Among 9 crystals that contain copper, one with a minimum direct gap of 0.940 eV, within 0.050 eV, was sought. Candidates were calculated one after another with mBJ, using VASP. Before these calculations, all structures had been relaxed with r2SCAN.

Below, the already known mean atomic mass is listed for every candidate.

| candidate | mean atomic mass (u) |
|---|---|
| ZnCu2SnSe3S (P1) | 72.52 |
| CdCu2SiTe4 (I-42m) | 97.25 |
| AlCuF4 (P-43m) | 27.75 |
| Cu3N (ReO3 type) | 51.16 |
| ZnCu2GeSe4 (I-42m) | 72.62 |
| In2CuAgTe2Se2 (C2) | 101.77 |
| ZnCu2GeTe2Se2 (P1) | 84.78 |
| Al3CuAs2Se2 (P-4m2) | 56.53 |
| CaCu2O2 (I4_1/amd) | 39.83 |

For crystals that contain copper, earlier results indicated that the minimum direct gap was mostly smaller where the mean atomic mass was higher. This rule guided the search. The calculation for In2CuAgTe2Se2, the starting candidate, gave 0.624 eV. Since the value fell short of the target, the next candidate was ZnCu2GeTe2Se2, with a lower mean atomic mass of 84.78 u. Its result was 0.533 eV. Contrary to the rule of thumb, ZnCu2GeTe2Se2 gave a value further from the target. The mean atomic mass alone did not decide the outcome. Since the value fell short of the target, the next candidate was ZnCu2SnSe3S, with a lower mean atomic mass of 72.52 u. Its result was 0.463 eV. Against expectation, ZnCu2SnSe3S moved the result away from the target, showing that the mean atomic mass did not settle the matter. A candidate with a lower mean atomic mass was needed because the result was too low. Cu3N, with 51.16 u, gave 0.973 eV. The crystal therefore met the requirement, and the search stopped here.